### Density of states near the Fermi level of Pt3W (I4/mmm) as a function of biaxial strain in the (001) plane

Goal: find the biaxial strain in the (001) plane at which the density of states near the Fermi level of Pt3W (I4/mmm) equals 0.688 states/eV per atom to within 0.006 states/eV per atom. Method: PW91 calculations in FLEUR MaX-R8.1. The structures used here are not relaxed with the same method. They were relaxed earlier with PBE. Only the following settings can be used in a run: -2.25, -1.5, -0.75 and 0 %.

Run 1 is at 0 % and gives 0.717 states/eV per atom.

The result of the first run, made at the edge of the range of settings, was above the target. This leaves settings on one side only. Of these, −1.5 % is run next, with the result 0.646 states/eV per atom.

A linear estimate from the last two runs puts the target near −0.61 %. We use the closest available setting, −0.75 %. It gives 0.686 states/eV per atom.

This result is within the tolerance, and the search ends after three runs.